# Determination of the biaxial strain in the (0001) plane at which CdTe (wurtzite) attains a specified mean nearest-neighbour distance

At which biaxial strain in the (0001) plane does the mean nearest-neighbour distance of CdTe (wurtzite) come to 2.7997 Å, to within 0.0030 Å? This is answered here by Stillinger-Weber calculations using LAMMPS 22 Jul 2025. No settings other than -3, -2, -1 and 0 % are available for runs.

Starting at 0 %, the calculation yields 2.8173 Å. So far the value is too high. It is known that stretching a crystal usually moves its atoms apart, and the search is therefore moved to −1 %, where 2.8003 Å results. With this result inside the tolerance, the search is complete after two runs.